Calculations with PBE0@PBE in GPAW 26.7.0 determine at which strain along [100] under uniaxial stress the band gap of SiO2 (P4_12_12) comes to 8.109 eV within 0.005 eV. A preceding relaxation with PBEsol provides the crystal structures used here. The available settings are limited to -1.2, 0, +1.2 and +2.4 %.

At 0 %, the first calculation yields 8.173 eV.

The result lies above the target, so we probe +2.4 % to see which way the value moves. This run gives 8.106 eV.

This value is within the tolerance, which ends the search.

Between the runs, exactly 8.109 eV corresponds to roughly +2.29 %.